Calculations with PET-OMat-S in UPET 0.3.1 are used to find the strain along [100] under uniaxial stress at which the density of Zr6CN5 (P2/m) is 7.04 g/cm³, within 0.01 g/cm³. Only the settings 0, +1.2, +2.4 and +3.6 % are accessible to the calculations.

A first calculation at 0 % gives 7.08 g/cm³. The current value is too high. It is known that stretching a crystal usually lowers its density. The search therefore moves to +1.2 %, which yields 7.04 g/cm³. The result is within the tolerance, so the search is complete after two runs.